Target: a volume per atom of 23.86 Å³ ± 0.01 Å³ for LaPd2Sb2 (P4/nmm). Setting varied: biaxial strain in the (100) plane. Method: optB88-vdW, run in CP2K. Runs are possible only at the following settings: -1, -0.5, 0, +0.5 and +1 %.

The first run, at 0 %, gives 24.02 Å³. So far the value is too high, and stretching a crystal usually gives it more volume. Hence the next run uses -0.5 %. Result: 23.95 Å³.

Drawing a straight line through the last two results puts the target near -1.14 %. The run at -1 %, the nearest setting, gives 23.86 Å³. This matches the target of 23.86 Å³ within the tolerance, so the search ends after three runs.